This entry records the search for a crystal, among 8 sheets that contain nitrogen, with an in-plane Young's modulus of 140.3 N/m, within 4.0 N/m. The in-plane Young's modulus is calculated with PET-MAD-S 1.6 in UPET, one candidate at a time.

For each candidate, the mean nearest-neighbour distance is available from earlier work and appears in the table below.

```
candidate,mean nearest-neighbour distance (Å)
B2PN,1.56
Sn4BrN4Cl3,2.28
Si4BrN4Cl3,1.99
B4PN3,1.52
Ti4BrN4Cl3,2.16
Zr4BrN4Cl3,2.31
Hf4BrN4Cl3,2.29
B4P3N,1.64
```

In earlier results for sheets that contain nitrogen, those with a larger mean nearest-neighbour distance have, for the most part, a lower in-plane Young's modulus. The selection of candidates takes this into account. Calculated first, B4PN3 gives an in-plane Young's modulus of 233.8 N/m. That is too high, so the next candidate has a larger mean nearest-neighbour distance: Sn4BrN4Cl3, at 2.28 Å. It gives 132.1 N/m. The straight line defined by the last two results meets the target at a mean nearest-neighbour distance of approximately 2.22 Å. The next calculation is therefore for Ti4BrN4Cl3, whose mean nearest-neighbour distance of 2.16 Å is the closest available, and it gives 141.9 N/m. With this result inside the tolerance, the crystal sought has been found after three runs.